On the biaxial strain in the (100) plane required for a given density of Mn2ZnCdSe4 (Pm)

I searched for the biaxial strain in the (100) plane that gives Mn2ZnCdSe4 (Pm) a density of 4.568 g/cm³, accepting a deviation of 0.010 g/cm³. All runs used MACE-MPA-0 with MACE. The available settings are limited to -1.5, 0, +1.5 and +3 %, so the answer has to be taken from among these.

At 0 %, the calculation gives 4.723 g/cm³.
At this point the result is too high. It is known that stretching a crystal usually lowers its density, so the search moves to +1.5 %. This gives 4.642 g/cm³.
Linearly, the target would be reached at about +2.9 %. The nearest setting available is +3 %, and it yields 4.563 g/cm³.
The result is within the tolerance, which ends the search after three runs.